Target: a mean nearest-neighbour distance of 2.25 Å, within 0.03 Å. Candidates: 11 crystals of space group Amm2. Method: PET-OMat-S in UPET 0.3.1, one candidate per run. The candidates and their known mean atomic masses:

```
candidate     mean atomic mass (u)
CsB2C6                          25
Ta2Nb3CN4                       71
BaSn2PbO6                       68
VSn2SbO6                        51
V6BC3                           35
ZrHfAl2Ni2                      74
KLuHf2Se6                      104
Al5CoNiPt2Ru                    74
Al8Sb6AsP                       66
AuBiS2                         118
KHf2AsO6                        57
```

Earlier results for crystals of space group Amm2 show that a higher mean atomic mass mostly goes with a larger mean nearest-neighbour distance. This guides the choice.

Candidate one is KHf2AsO6, at 2.06 Å.

Too low, so the search moves to a higher mean atomic mass and takes Ta2Nb3CN4 (71 u), which yields 2.24 Å.

This is the crystal the search was looking for.